The aim is to find, among 14 crystals that contain selenium, one with a maximum zone-centre phonon frequency without LO shift of 257.3 cm⁻¹ (tolerance 8.0 cm⁻¹). Candidates are calculated one by one using PET-OMAD-S in UPET.

The candidates and their mean nearest-neighbour distances, as obtained in earlier calculations, are as follows:

| candidate | structure | mean nearest-neighbour distance (Å) |
|---|---|---|
| HgPbTeSe | R3m | 2.78 |
| Cu3AsSe4 | P-43m | 2.37 |
| Zn3Pb2SeS4 | R3m | 2.44 |
| MgPbTeSe | R3m | 2.91 |
| CdSn3Se4 | R-3m | 2.92 |
| Ge3Sn2Te2Se3 | R3m | 2.82 |
| Zn4PbSe2S3 | I4mm | 2.45 |
| Pb6Te2SeS3 | C2/m | 3.00 |
| HgCdSe2 | P3m1 | 2.64 |
| Ge6Te2Se3S | Pm | 2.68 |
| WMoSe6 | P4mm | 2.33 |
| BaSe3 | P-42_1m | 2.64 |
| Al2Cu2Se3S | C2 | 2.32 |
| Hg2SeS | Cm | 2.57 |

Among crystals that contain selenium, a larger mean nearest-neighbour distance has mostly gone with a lower maximum zone-centre phonon frequency without LO shift in earlier results. The search used this as a guide. WMoSe6 is calculated first and gives 358.7 cm⁻¹. As the result exceeds the target, the next candidate has a larger mean nearest-neighbour distance. HgCdSe2 (2.64 Å) yields 180.1 cm⁻¹. Draw a straight line through the last two results. It reaches the target near a mean nearest-neighbour distance of 2.51 Å. The closest remaining candidate is Zn4PbSe2S3 (2.45 Å), and it gives 301.3 cm⁻¹. On a linear estimate the target corresponds to a mean nearest-neighbour distance of about 2.52 Å. Among those left, Hg2SeS lies closest with 2.57 Å. Its result is 258.9 cm⁻¹. This crystal meets the target within the tolerance, and the search finished after four runs.